**Crystals of the CdI2 type: selection by maximum zone-centre phonon frequency without LO shift**

Calculations with vdW-DF-cx in SIESTA 5.4.2, made for one candidate at a time, are used to identify which of 11 crystals of the CdI2 type has a maximum zone-centre phonon frequency without LO shift of 165.6 cm⁻¹, within 10.0 cm⁻¹.

Listed below is the mean atomic mass of each candidate, known before the search.

```
candidate  mean atomic mass (u)
PtTe2                    150.09
TiSe2                     68.60
CoN2                      28.98
CoCl2                     43.28
PtSe2                    117.67
Co2Ag                     75.25
VS2                       38.35
HfTe2                    144.56
SnS2                      60.94
PtS2                      86.40
NiSe2                     72.21
```

Guided by earlier results for crystals of the CdI2 type, in which a higher mean atomic mass mostly came with a lower maximum zone-centre phonon frequency without LO shift, the search picks its candidates accordingly.

1. As a starting point, CoCl2 is calculated, giving a maximum zone-centre phonon frequency without LO shift of 267.6 cm⁻¹.
2. The value is above the target. Moving to a higher mean atomic mass, the search turns to PtS2 (86.40 u), which gives 339.0 cm⁻¹.
3. Contrary to the rule of thumb, PtS2 gives a value further from the target, which shows that the mean atomic mass is not the only factor. Further candidates are calculated. Because the last result is too high, HfTe2 is chosen next for its higher mean atomic mass, 144.56 u. It yields 182.5 cm⁻¹.
4. Too high a result leads to PtTe2, a candidate with a higher mean atomic mass (150.09 u). The calculation gives 167.4 cm⁻¹.

In total four runs were needed to find the crystal that was looked for.